**Hunting through crystals of space group P6/mmm that contain boron for a target Young's modulus**

My aim was a crystal with a Young's modulus of 531.5 GPa, within 10.0 GPa, chosen from 10 crystals of space group P6/mmm that contain boron. I calculated each candidate's Young's modulus in turn with PBEsol in VASP 6.6.1.

The table below lists the formation energy for every candidate, taken from earlier calculations.

| candidate | formation energy (eV/atom) |
|---|---|
| TiB2 | -1.1251 |
| YZr3B8 | -0.9622 |
| ZrB2 | -1.0820 |
| Mg3TiB8 | -0.3298 |
| Hf3NbB8 | -1.0202 |
| HfB2 | -1.0948 |
| LaAg3B2 | 0.3481 |
| MgTi3B8 | -0.8393 |
| HfTi3B8 | -1.0973 |
| LuYCo6B4 | -0.5757 |

For crystals of space group P6/mmm that contain boron, earlier results show a clear tendency: a higher formation energy mostly comes with a lower Young's modulus. I let this guide the choice.

1. The search opens with LaAg3B2, whose Young's modulus turns out to be 146.6 GPa.
2. Falling short of the target, I turned to a crystal with a lower formation energy, MgTi3B8 at -0.8393 eV/atom. It gives 528.1 GPa.

This crystal fits the target of 531.5 GPa, and I stopped there after two runs.